**Progress on finding the pressure that gives MgF2 (fluorite) the wanted band gap**

For MgF2 (fluorite) we set out to find the pressure at which its band gap reaches 6.7 eV, within 0.1 eV, by calculation with PBE in FLEUR. Structural relaxation had already been carried out with PBEsol before these values were calculated. Our runs are restricted to 0, 4, 8 and 16 GPa, which means any answer must come from among these points.

At 0 GPa, the first calculation returned 6.5 eV.

Since the first result was too low and had come from a setting at the edge of the range, every remaining candidate lay on a single side of it. The search moved to 4 GPa, and this run gave 6.7 eV.

That is close enough to the target of 6.7 eV, and no further runs were needed.